Biaxial strain in the (001) plane and the band gap of HfTiO4 (I-4m2)

This section asks one question. What biaxial strain in the (001) plane gives HfTiO4 (I-4m2) a band gap of 2.49 eV, within 0.01 eV? Runs with rSCAN in GPAW 26.7.0 settle it. The geometries come from an earlier relaxation with PBEsol. We can compute results at -1, 0, +1 and +2 %, and at no other setting.

The first run, at 0 %, gives 2.66 eV. The result exceeds the target. We need a second point to find the direction. At +2 % we get 2.49 eV. This meets the target of 2.49 eV within the tolerance. The search ends after two runs.